# Finding the biaxial strain in the (001) plane that gives FeCo2Pd (I4/mmm) a chosen strain normal to the plane

We want to find the biaxial strain in the (001) plane at which FeCo2Pd (I4/mmm) has a strain normal to the plane of −2.3 %, with a tolerance of 0.3 %. To do this, we run PBEsol calculations in Quantum ESPRESSO at several settings. The available settings are -2.4, -1.2, +1.2 and +2.4 %. Any answer therefore has to be one of these values.

The first run, at −1.2 %, gives 1.4 %. The result so far is too high. Since a crystal that is stretched in a plane usually gets thinner across it, the next setting should lie on the side that corrects this, so we ran +2.4 %, which gave −2.9 %.

The target lies between the results at −1.2 % and +2.4 %, so we next try +1.2 %, which lies between them. It gives −1.4 %. The search ends without a setting that meets the target. The target of −2.3 % lies between the results for +1.2 % and +2.4 %, which are neighbouring settings, but neither result is within the tolerance. The closer of the two is +2.4 %, with −2.9 %. A straight line between the two results reaches the target at about +1.9 %.